Which of 13 crystals of space group R3 has a formation energy of -2.92 eV/atom, within 0.10 eV/atom? To answer this, the formation energy is calculated for one candidate at a time with LAK in VASP 6.6.1. Values of the mean nearest-neighbour distance for all candidates, obtained in earlier calculations, are collected in the table below.

\begin{tabular}{lr}
\hline
candidate & mean nearest-neighbour distance (Å) \\
\hline
BaSrScBiO6 & 2.2251 \\
TaWMoN3 & 2.2044 \\
Mg2HfTiO6 & 1.9773 \\
Mg2TiGeO6 & 1.9176 \\
TaWMoAs3 & 2.5856 \\
Li2TaNbO6 & 1.9608 \\
Sc2AlInO6 & 1.9937 \\
TaWMoP3 & 2.4866 \\
Ru4SiGe3 & 2.4418 \\
ScAl2InO6 & 1.9297 \\
ScAlGaInO6 & 1.9569 \\
BaSrScNbO6 & 2.1745 \\
Ru4SiPb3 & 2.5269 \\
\hline
\end{tabular}

For crystals of space group R3, previous results indicate that the mean nearest-neighbour distance and the formation energy tend to rise together, a larger mean nearest-neighbour distance mostly accompanying a higher formation energy. The next candidate is chosen with this in mind.

First, TaWMoN3 is calculated, giving a formation energy of -0.56 eV/atom.

This is too high, so the next candidate has a smaller mean nearest-neighbour distance: Mg2TiGeO6, with 1.9176 Å. It gives -2.83 eV/atom.

The search therefore ends here, after two runs, with this crystal as the answer.